Goal: find which of 12 crystals that contain scandium has a maximum zone-centre phonon frequency without LO shift of 938.4 cm⁻¹, within 30.0 cm⁻¹. Candidates are calculated one at a time with PET-OMat-S in UPET 0.3.1. Earlier calculations have already provided the volume per atom of every candidate:

| candidate | structure | volume per atom (Å³) |
|---|---|---|
| ScTaO4 | Cmc2_1 | 13.049 |
| Sc2AlInN4 | C2/m | 11.149 |
| Sc2Cu2SeS3 | C2 | 21.926 |
| Sc5In2N7 | I4/mmm | 11.986 |
| ScVC2 | R-3m | 10.555 |
| ScGaN2 | R3m | 13.284 |
| ScCrH2 | Pmmm | 10.092 |
| ScIn4SbAs5N | P3m1 | 28.100 |
| ScGaPt2 | Heusler | 16.493 |
| ScMn6Si3Sn3 | P-6m2 | 15.245 |
| Sc3Al3Ga2Ni | P-62m | 17.290 |
| ScVHg | I4mm | 19.172 |

Earlier results show that for crystals that contain scandium the volume per atom and the maximum zone-centre phonon frequency without LO shift mostly move in opposite directions: a larger volume per atom, a lower maximum zone-centre phonon frequency without LO shift. The choice follows this rule. Run 1, ScGaPt2: 229.8 cm⁻¹. Too low. We move to a smaller volume per atom and take ScCrH2 (10.092 Å³), which gives 1442.3 cm⁻¹. Linear estimate from the last two results: volume per atom about 12.752 Å³. Nearest remaining: ScTaO4, with 13.049 Å³, giving 940.7 cm⁻¹. The calculation for ScTaO4 gives 940.7 cm⁻¹, meeting the target. The search ends after three runs.